Target maximum zone-centre phonon frequency without LO shift among crystals of space group Pmm2 that contain arsenic

Target: maximum zone-centre phonon frequency without LO shift of 340.9 cm⁻¹ (tolerance 7.0 cm⁻¹). Candidates: 10 crystals of space group Pmm2 that contain arsenic. Method: PBEsol, GPAW, one candidate per run.

The table lists the volume per atom of every candidate, taken from earlier calculations.

| candidate | volume per atom (Å³) |
|---|---|
| Ba2TaAsO6 | 14.2 |
| Al8BiAs7 | 23.9 |
| GaInBiAs | 29.8 |
| Al4SbAsP2 | 23.0 |
| Al4SbAs3 | 24.4 |
| AlTlAsP | 24.7 |
| SrCdAsI | 40.5 |
| GaIn3Sb2As2 | 29.7 |
| ScAlAsP | 24.1 |
| GaInSbAs | 28.4 |

The choice of the next candidate follows a trend seen in earlier results for crystals of space group Pmm2 that contain arsenic: a larger volume per atom mostly comes with a lower maximum zone-centre phonon frequency without LO shift.

Ba2TaAsO6 is calculated first. Result: 686.0 cm⁻¹. Above target. A candidate with a larger volume per atom is taken: GaInBiAs, volume per atom = 29.8 Å³, giving 213.4 cm⁻¹. Linear estimate from the last two results: volume per atom ≈ 25.6 Å³. Nearest remaining candidate: AlTlAsP (24.7 Å³), result 400.8 cm⁻¹. Too high. Next candidate with a larger volume per atom: GaInSbAs (28.4 Å³), result 226.7 cm⁻¹. The search ended without a match. Based on the results so far and the rule that guided the search, the wanted crystal should have a volume per atom between 24.7 Å³ and 28.4 Å³. None of the untried candidates lies in that range. The closest result was that of AlTlAsP, at 400.8 cm⁻¹.